## Crystals of two elements: picking a crystal with the desired lattice thermal conductivity at 300 K

Among 10 crystals of two elements, I looked for one with a lattice thermal conductivity at 300 K of 77.41 W/(m K) to within 8.00 W/(m K), running r2SCAN+D3(BJ) in VASP 6.6.1 on one candidate after the other. The mean atomic mass is already known for every candidate and is listed below.

\begin{tabular}{lr}
\hline
candidate & mean atomic mass (u) \\
\hline
MgTe (R-3m) & 75.95 \\
InTe (P-6m2) & 121.21 \\
ZrS2 (CdI2 type) & 51.78 \\
BTe (P-3m1) & 69.20 \\
PtO2 (CdI2 type) & 75.69 \\
AlSe (P-6m2) & 52.98 \\
PdO2 (CdI2 type) & 46.14 \\
BSe (P-3m1) & 44.89 \\
InSe (R3m) & 96.90 \\
GaSe (P-6m2) & 74.35 \\
\hline
\end{tabular}

For crystals of two elements, earlier results link a higher mean atomic mass to a lower lattice thermal conductivity at 300 K in most cases. This is used to pick the next candidate.

First up is InSe. Its lattice thermal conductivity at 300 K comes out at 8.78 W/(m K). The last result lies below the target. Going to a lower mean atomic mass, the choice is MgTe with 75.95 u, giving 7.24 W/(m K). MgTe broke the rule of thumb and moved the result away from the target, so more than the mean atomic mass is involved. The search continues. To bring the value up, the next candidate has a lower mean atomic mass: AlSe (52.98 u). The result is 24.48 W/(m K). To bring the value up, the next candidate has a lower mean atomic mass: BSe (44.89 u). The result is 75.83 W/(m K). That is within the tolerance, so this crystal is the one being looked for.